We looked for the share of Ba replaced by Sr at which the lattice parameter a of Ba3TiMoO8 (R3m) comes to 5.787 Å, give or take 0.009 Å. All runs were done with PET-MAD-S 1.6 in UPET 0.3.1. Keep in mind that results exist only at 0, 33.3, 66.7 and 100 %.

The search begins at 66.7 %, with a result of 5.861 Å. That is too high, and one run doesn't show which way to go, so a second run follows at 0 %. It gives 5.954 Å.

Wrong direction. A run on the other side, at 100 %, comes out at 5.782 Å. This is close enough to the target of 5.787 Å, and the search ends after three runs.